We have 12 crystals that contain tin and want one whose minimum direct gap is 1.9 eV, plus or minus 0.1 eV. One candidate at a time, we calculate it with r2SCAN+rVV10 in the unnamed code.

We can start from what earlier calculations tell us, namely the formation energy of each candidate:

| candidate | structure | formation energy (eV/atom) |
|---|---|---|
| ZnSnPbSe4 | I-4 | -0.4621 |
| HfSnSe4 | P-3m1 | -0.9928 |
| MgZnSn2O4 | P4mm | -1.6621 |
| SnC | P3m1 | 0.6749 |
| ZnSnSe2 | P-6m2 | -0.4379 |
| CdSnO3 | R-3 | -1.7102 |
| GeSn2Se2S | P3m1 | -0.3613 |
| Zn4SiGeSn2O12 | R3 | -1.9223 |
| MgZnSn2O6 | R3 | -2.0854 |
| PtSnSe4 | Imma | -0.4455 |
| ZnSnO2 | P2_1/m | -1.3825 |
| Cs2Sn2O3 | R-3m | -1.6166 |

For crystals that contain tin, the formation energy and the minimum direct gap have mostly moved in opposite directions in earlier results: a higher formation energy, a smaller minimum direct gap. That tells us where to look next.

1. So we try Cs2Sn2O3 first, and the minimum direct gap is 1.1 eV.
2. Too low. We go to a lower formation energy and take MgZnSn2O6, whose formation energy is -2.0854 eV/atom. That gives 2.8 eV.
3. If we draw a straight line through the last two points, the target sits at a formation energy near -1.8372 eV/atom. The closest remaining candidate is Zn4SiGeSn2O12, at -1.9223 eV/atom, which gives 2.5 eV.
4. The result is above the target, so we pick a crystal with a higher formation energy, namely MgZnSn2O4 at -1.6621 eV/atom, and get 1.7 eV.
5. The linear estimate says a formation energy of about -1.7271 eV/atom. The best match left is CdSnO3, with -1.7102 eV/atom, and it comes out at 1.9 eV.

So this crystal is the match, and the search ends after five runs.